Here, 8 crystals that contain silicon are candidates for a band gap of 1.35 eV, with a tolerance of 0.10 eV. Their band gaps are calculated singly with revPBE+D3(BJ), run in VASP, until one fits. Previous calculations have established the mean nearest-neighbour distance of all the candidates, which are summarised in the table below.

| candidate | structure | mean nearest-neighbour distance (Å) |
|---|---|---|
| SiO2 | P6_3/mmc | 1.6131 |
| SiC | Pnnm | 1.7386 |
| BaAlSiH | P3m1 | 2.1288 |
| SiGeO4 | P6_3mc | 1.6376 |
| Si2CO2 | I-4m2 | 1.7164 |
| SiGe3 | P3m1 | 2.4199 |
| SiGeO4 | Cmmm | 1.8139 |
| SiC | zinc blende | 1.8752 |

Earlier results for crystals that contain silicon show that those with a larger mean nearest-neighbour distance mostly have a smaller band gap, and this guides the choice among the candidates.

The search starts with SiGeO4 (Cmmm), which gives 2.82 eV. The result exceeds the target, and the search turns to a larger mean nearest-neighbour distance. The choice is BaAlSiH, at 2.1288 Å, which yields 0.74 eV. With the value below the target, SiC (zinc blende) is chosen for its smaller mean nearest-neighbour distance of 1.8752 Å. Its result is 1.34 eV. This is the crystal the search was meant to find, and it took three runs to reach it.